Among 10 crystals that contain scandium, we look for one with an effective electron mass of 0.517 mₑ within 0.020 mₑ. r2SCAN calculations in VASP handle one candidate after the other. The table below shows the minimum direct gap of each candidate, as found in earlier calculations.

```
candidate           minimum direct gap (eV)
Li2ScInS4 (P222_1)                      3.1
SrSc2HfO6 (P4/mmm)                      2.0
YSc2InN4 (Cmmm)                         1.2
Sc3Al3Ga2P8 (Cmm2)                      1.2
ScCdS2Cl (P2/m)                         1.6
YSc2InN4 (C2/m)                         1.6
LuScIn2N4 (Cm)                          1.7
Sc2AlInN4 (P2/m)                        1.9
ScAlInN3 (Imm2)                         2.5
YScIn2N4 (Cm)                           1.7
```

This trend holds for crystals that contain scandium in earlier results: as the minimum direct gap gets larger, the effective electron mass mostly gets larger. It guides which candidate comes next. The first candidate is LuScIn2N4, with an effective electron mass of 0.176 mₑ. That is too low, so the next candidate has a larger minimum direct gap: Li2ScInS4, at 3.1 eV. It gives 0.590 mₑ. Since the value is too high, we move to a smaller minimum direct gap and calculate ScAlInN3 (2.5 eV), which yields 0.560 mₑ. To bring the value down, the next candidate is SrSc2HfO6, with a smaller minimum direct gap of 2.0 eV. It gives 0.694 mₑ. Against the rule of thumb, SrSc2HfO6 lands further from the target. The minimum direct gap alone does not decide the outcome. To bring the value down, the next candidate is Sc2AlInN4, with a smaller minimum direct gap of 1.9 eV. It gives 0.530 mₑ. That matches the target of 0.517 mₑ within the tolerance, and the search ends after five runs.